Determination of the share of Ga replaced by Al that yields a target band gap in GaSb (zinc blende)

The target is a band gap of 0.39 eV for GaSb (zinc blende), within 0.06 eV. The corresponding share of Ga replaced by Al is located by a sequence of PBE+D3 calculations in SIESTA. Runs can be performed at 0, 25, 50, 75 and 100 % and at no other settings.

A first calculation at 50 % gives 0.52 eV. This is too high, and a single run does not show in which direction to move. A second run is therefore made at 0 %, giving 0.00 eV. With the target between the values obtained at 0 % and 50 %, the next calculation is made at 25 %, yielding 0.22 eV. The target, 0.39 eV, lies between the results for 25 % and 50 %, which are neighbouring settings, but neither result is within the tolerance. The closest is 50 %, with 0.52 eV. A linear interpolation between the two results reaches the target at about 39 %.